The question is which pressure gives Al2SiO5 (P-1) a volume per atom of 9.07 Å³, allowing a deviation of 0.01 Å³. I answer it with VASP 6.6.1, at the r2SCAN level. Only the settings 0, 1.5, 3 and 4.5 GPa are open to calculation.

The run at 4.5 GPa comes first and gives 8.96 Å³. Because pressure lowers the volume per atom, a value that is too low tells me which side to search. I choose 3 GPa and obtain 9.03 Å³. From the last two runs, a straight line points to about 2.1 GPa. At 1.5 GPa, the nearest available setting, the result is 9.09 Å³. The target of 9.07 Å³ lies between the results for 1.5 GPa and 3 GPa, which are neighbouring settings, but neither result is within the tolerance. The closest is 1.5 GPa, with 9.09 Å³. A straight line between the two results reaches the target at about 2.0 GPa.